## Finding the pressure that gives KZnF3 (cubic perovskite) the volume per atom I want

The question is at which pressure the volume per atom of KZnF3 (cubic perovskite) reaches 13.87 Å³, within 0.03 Å³, and PBE calculations in the unnamed plane-wave code are used to find it. The calculations can only be done at -2, -1, 0, 0.3, 0.7, 1.5, 3, 5, 7.5 and 10 GPa, not at values in between.

A first calculation at -2 GPa comes out at 14.50 Å³. The value so far is too high, and since pressure lowers the volume per atom, the next setting to try is 0.7 GPa, which gives 13.93 Å³. The last step went the right way but not far enough, so the next run is further on at 3 GPa, giving 13.53 Å³. The target is bracketed by the runs at 0.7 GPa and 3 GPa. Trying 1.5 GPa, which lies between the two, gives 13.78 Å³. Both 0.7 GPa and 1.5 GPa were run, and the target of 13.87 Å³ sits between their results, but neither is close enough to count. Of the two, 0.7 GPa is closer at 13.93 Å³. Drawing a straight line between the two results gives an estimate of about 1.02 GPa.